Which of 10 crystals that contain magnesium has a Young's modulus of 137.40 GPa, within 7.00 GPa? We calculate the Young's modulus for one candidate at a time, with MACE-MPA-0 in MACE 0.3.16. We start from the mean nearest-neighbour distance values of the candidates, which come from earlier calculations:

| candidate | mean nearest-neighbour distance (Å) |
|---|---|
| MgZnIn4O8 (F-43m) | 2.094 |
| MgCd (R-3m) | 3.070 |
| MgMnCdO3 (P3m1) | 2.069 |
| Mg4ZnO5 (C2/m) | 2.125 |
| Mg3Si2GeAs6 (P31m) | 2.426 |
| Mg3CdO4 (C2/m) | 2.131 |
| MgZn5O6 (P31m) | 1.997 |
| Mg10AlAs (Amm2) | 3.059 |
| Mg3HgO4 (Cmmm) | 2.154 |
| Mg2ZnCdAgAu (P3m1) | 2.788 |

We can use a trend from earlier results: in crystals that contain magnesium, a larger mean nearest-neighbour distance usually comes with a lower Young's modulus.

The calculation for Mg3CdO4, the first candidate, gives 202.11 GPa.

Too high. We pick a crystal with a larger mean nearest-neighbour distance, Mg2ZnCdAgAu (2.788 Å), and get 38.46 GPa.

From the last two results, a linear estimate gives a mean nearest-neighbour distance of about 2.391 Å. We take Mg3Si2GeAs6, the nearest remaining crystal at 2.426 Å, and get 35.46 GPa.

This is a step in the wrong direction: Mg3Si2GeAs6 breaks the rule of thumb. More than mean nearest-neighbour distance matters here, and we keep looking. Since the value is too low, the next candidate has a smaller mean nearest-neighbour distance: Mg3HgO4 with 2.154 Å, giving 135.07 GPa.

That matches 137.40 GPa closely enough, and we have found our crystal.